# Search over strain along [010] under uniaxial stress for a target mean nearest-neighbour distance of Li7Sn2 (Cmmm)

The question addressed was at what strain along [010] under uniaxial stress the mean nearest-neighbour distance of Li7Sn2 (Cmmm) would be 2.7770 Å, with a tolerance of 0.0009 Å. It was answered by a series of rev-vdW-DF2 calculations in CP2K 2026.2. Runs were possible only at the following settings: 0, +0.5, +1 and +1.5 %.

A first calculation was carried out at 0 % and gave 2.7580 Å. The current value was too low, and because stretching a crystal usually moves its atoms apart, the search turned to the side this implied. At +0.5 % the result was 2.7648 Å.

A linear estimate from the last two runs placed the target near +1.40 %. The run was made at the closest available setting, +1.5 %, and gave 2.7767 Å. This met the target of 2.7770 Å within the tolerance, and no further runs were made.